## Finding the strain along [0001] under uniaxial stress that gives InAlN2 (R-3m) a target volume per atom

The search looks for the strain along [0001] under uniaxial stress that brings the volume per atom of InAlN2 (R-3m) to 10.856 Å³ within 0.010 Å³, using PBE calculations in CP2K 2026.2. The available settings are 0, +0.75, +1.5 and +2.25 %. Runs at other settings are not possible.

At +2.25 %, the first calculation gives 11.010 Å³. The current value is too high. Since stretching a crystal usually gives it more volume, the next run uses +0.75 %, which gives 10.893 Å³.

From a straight line through the last two results, the target lies near +0.28 %. At 0 %, the closest available setting, the result is 10.835 Å³. The search ends without a match: the results for 0 % and +0.75 %, adjacent settings, lie on either side of 10.856 Å³, yet both miss the tolerance. 0 % comes closest, giving 10.835 Å³. Interpolating linearly between them gives about +0.27 %.